The question addressed here is what biaxial strain in the (001) plane gives Pt6Si2Ge (Fmmm) a density of 15.07 g/cm³, within 0.02 g/cm³. It is answered by a sequence of PBEsol calculations in SIESTA. Calculations are available only at the following settings: -0.8, 0, +0.8 and +1.6 %.

The search begins at 0 %, where the result is 15.23 g/cm³. So far the result is too high. It is known that stretching a crystal usually lowers its density. The search therefore moves to +1.6 %, which yields 14.90 g/cm³.

Linear estimation from the two latest results suggests a setting of about +0.78 %. The nearest one available, +0.8 %, returns 15.06 g/cm³. The target is thus met at +0.8 %, with a value of 15.06 g/cm³. The search took three runs.